Goal: a mean nearest-neighbour distance of 2.634 Å for SiGeSnPb (Pmm2), within 0.003 Å, by adjusting the biaxial strain in the (001) plane. All runs use PBEsol in VASP 6.6.1. The available settings are -3, -1.5, 0, +1.5 and +3 %. I cannot run the calculation at any other value.

At 0 %, the first calculation yields 2.650 Å.

The value so far is too high. Since stretching a crystal usually moves its atoms apart, I moved to -3 %, which gave 2.623 Å.

Drawing a straight line through the last two points, I expect the target at about -1.8 %. The run at -1.5 %, the nearest setting, gives 2.636 Å.

This result is close enough to the target of 2.634 Å, and I end the search after three runs.